The strain along [010] under uniaxial stress at which the band gap of Al3GaP4 (Cm) reaches 1.17 eV, within 0.02 eV, is determined from calculations with PBEsol in VASP 6.6.1. The set of settings for which runs are possible is limited to 0, +1.2, +2.4 and +3.6 %.

The search is started at 0 %, which yields 1.55 eV.
A value that was too high was obtained at the extreme setting used first, so that only one side of the range was left to be searched. The calculation with +1.2 % gave 1.48 eV.
The change moved the result towards the target without reaching it, so the setting is advanced further to +2.4 %. This gives 1.33 eV.
A linear estimate from the last two runs places the target at about +3.7 %. The calculation is therefore performed at +3.6 %, the closest available setting, and yields 1.17 eV.
Since the deviation from 1.17 eV is within the tolerance, this setting was accepted and the search was terminated after four runs.